**Matching a target longitudinal speed of sound within crystals that contain copper**

Using EAM in LAMMPS, the longitudinal speed of sound was computed candidate by candidate to find, among 12 crystals that contain copper, one at 4.95 km/s within 0.05 km/s. Earlier calculations had provided the volume per atom for every candidate, as summarised in the following table.

| candidate | structure | volume per atom (Å³) |
|---|---|---|
| TaAl10Cu | R-3 | 16.43 |
| CoNi6Cu | P4/mmm | 11.04 |
| TiCu4Ag | F-43m | 13.86 |
| Ti4CoNiCu2 | P2_1/m | 14.53 |
| CoCuAg | Imm2 | 13.68 |
| Co3NiCu | R3m | 11.22 |
| CoCu | Pmmn | 11.47 |
| CoCu2Ag | P-6m2 | 13.32 |
| Ni5Cu | Cm | 11.16 |
| Al2Cu5Pt | R-3m | 12.90 |
| Ni2CuPt | P3m1 | 11.89 |
| CoNi2Cu | P2/m | 11.17 |

For crystals that contain copper, earlier results indicated that the longitudinal speed of sound was mostly lower when the volume per atom was larger. The choice of candidates followed this trend. The first candidate was Al2Cu5Pt, with a calculated longitudinal speed of sound of 3.81 km/s. As the result was too low, CoNi6Cu followed, with a smaller volume per atom of 11.04 Å³. It gave 5.62 km/s. A linear estimate based on the last two results gave a volume per atom of about 11.73 Å³. The candidate Ni2CuPt, with 11.89 Å³, was closest and resulted in 4.16 km/s. The last two results, joined by a straight line, pointed to a volume per atom of about 11.43 Å³. Among those left, CoCu was closest at 11.47 Å³, and it gave 4.94 km/s. This crystal was therefore identified as the one sought, and the search ended after four runs.